### Which biaxial strain in the (11-20) plane brings InN (wurtzite) to the target density?

Using SevenNet-l3i5+D3(BJ) in SevenNet 0.13.0, we look for the biaxial strain in the (11-20) plane at which InN (wurtzite) has a density of 6.813 g/cm³, give or take 0.007 g/cm³. Calculations are only available at the following settings: -1, -0.5, 0, +0.5 and +1 %.

The starting point is +0.5 %, with a result of 6.739 g/cm³. With the value too low at this point, the physics helps: stretching a crystal usually lowers its density. Following that, the next setting is 0 %, which gave 6.775 g/cm³. The linear estimate from the last two runs is about -0.53 %. The nearest setting we can use is -0.5 %, and it gives 6.811 g/cm³. That is within the tolerance, so the search stops here.

The table below lists every run from this section in the order it was carried out.

| strain (%) | density (g/cm³) |
|---|---|
| 0.5 | 6.739 |
| 0 | 6.775 |
| -0.5 | 6.811 |